Among 14 crystals of three elements, a crystal with a refractive index of 2.26, within 0.05, was sought. Candidates were calculated one after another with PBE+D3(BJ) in VASP. Values of the minimum direct gap for all candidates came from earlier calculations and are shown below.

| candidate | structure | minimum direct gap (eV) |
|---|---|---|
| RbZnF3 | cubic perovskite | 4.99 |
| YAlO3 | P3m1 | 3.05 |
| CaMgCl4 | P2/m | 4.98 |
| Sb2I3Cl3 | P31m | 2.21 |
| LiInBr4 | Cmmm | 1.51 |
| AlBiO3 | P4mm | 2.48 |
| SrSnO2 | P4mm | 1.24 |
| InBrO | Pmmn | 2.19 |
| WMoS4 | P-6m2 | 1.55 |
| BiSBr | Pnma | 1.98 |
| MgB2Br8 | P-3m1 | 2.15 |
| AlClO | Pmmn | 5.99 |
| MgCdCl4 | P2/m | 3.85 |
| LiSbO2 | P4mm | 1.56 |

For crystals of three elements, a larger minimum direct gap had mostly coincided with a lower refractive index in earlier results, so candidates were selected with this in mind.

First, MgCdCl4 was calculated, with a result of 1.78. The result was too low. A candidate with a smaller minimum direct gap was therefore chosen, AlBiO3 at 2.48 eV, and it gave 2.41. Based on a linear estimate from the last two results, the target corresponded to a minimum direct gap of about 2.81 eV. Next came YAlO3, the nearest remaining candidate (3.05 eV), which gave 2.00. The search ended without a match. Based on the results and the rule that guided the search, the wanted crystal should have had a minimum direct gap between 2.48 eV and 3.05 eV, but none of the untried candidates fell in that range. The closest result was that of AlBiO3, at 2.41.